For Si5GeN8 (I-4), the band gap depends on biaxial strain in the (100) plane. Which value gives 3.43 eV, within 0.02 eV? PBEsol calculations in GPAW 26.7.0 decide. We may pick from 0, +1.5, +3 and +4.5 %. No other setting can be run.

At +4.5 %, the first run gives 3.05 eV. Because the first run sat at the end of the range and came out too low, only one side can be searched. +3 % is tried next. It yields 3.26 eV.

A straight line through the last two runs reaches the target near +1.8 %. The closest available setting is +1.5 %. It gives 3.42 eV. That is close enough to 3.43 eV. The search stops after three runs.